Using r2SCAN in the unnamed plane-wave code, we calculate the density of 17 crystals of space group I4/mmm one by one until a value of 6.3 g/cm³, within 0.5 g/cm³, is found.

The table below lists the known mean atomic mass of every candidate.

```json
[
  {"candidate": "In", "mean atomic mass (u)": 114.82},
  {"candidate": "RhIr2B2", "mean atomic mass (u)": 101.79},
  {"candidate": "BaAg2As2", "mean atomic mass (u)": 100.58},
  {"candidate": "EuAl4", "mean atomic mass (u)": 51.98},
  {"candidate": "Ta3N", "mean atomic mass (u)": 139.21},
  {"candidate": "HBr", "mean atomic mass (u)": 40.46},
  {"candidate": "SrMg2O3", "mean atomic mass (u)": 30.70},
  {"candidate": "GaCd2", "mean atomic mass (u)": 98.18},
  {"candidate": "CsH", "mean atomic mass (u)": 66.96},
  {"candidate": "CaPd2Ge2", "mean atomic mass (u)": 79.64},
  {"candidate": "Cu", "mean atomic mass (u)": 63.55},
  {"candidate": "Cl", "mean atomic mass (u)": 35.45},
  {"candidate": "Ti2Ag", "mean atomic mass (u)": 67.87},
  {"candidate": "AlGa2N3", "mean atomic mass (u)": 34.74},
  {"candidate": "Pb", "mean atomic mass (u)": 207.20},
  {"candidate": "H", "mean atomic mass (u)": 1.01},
  {"candidate": "Yb2F", "mean atomic mass (u)": 121.70}
]
```

The choice of the next candidate follows a tendency seen in earlier results for crystals of space group I4/mmm, where a higher mean atomic mass mostly goes with a higher density.

Starting with SrMg2O3, we obtain a density of 4.1 g/cm³.

The value falls short of the target, so we turn to a higher mean atomic mass and calculate EuAl4 (51.98 u), which yields 4.1 g/cm³.

With the result below the target, we continue with CaPd2Ge2, whose mean atomic mass is higher at 79.64 u. It gives 7.0 g/cm³.

From the last two results, a linear estimate suggests a mean atomic mass of about 72.96 u. We therefore calculate Ti2Ag, whose mean atomic mass of 67.87 u is the closest left, and obtain 6.6 g/cm³.

This crystal is therefore the one that was sought, and the search ends after four runs.